**The share of N replaced by C that brings ZrHf5N6 (C2/m) to a chosen Young's modulus**

The goal is to find the share of N replaced by C at which the Young's modulus of ZrHf5N6 (C2/m) comes to 389.53 GPa, give or take 2.00 GPa. The tool for this is PET-MAD-S 1.6, run in UPET 0.3.1. The calculations could be run only at 33.3, 50, 83.3 and 100 %.

The first run, at 33.3 %, gives 372.97 GPa. The first result, from an end of the range, was too low. All remaining settings lie on one side of it. The next choice is 50 %. That run returns 390.51 GPa. This result is close enough to the target of 389.53 GPa. The search is over after two runs. An exact 389.53 GPa would lie at about 49.1 %, if we interpolate between the runs.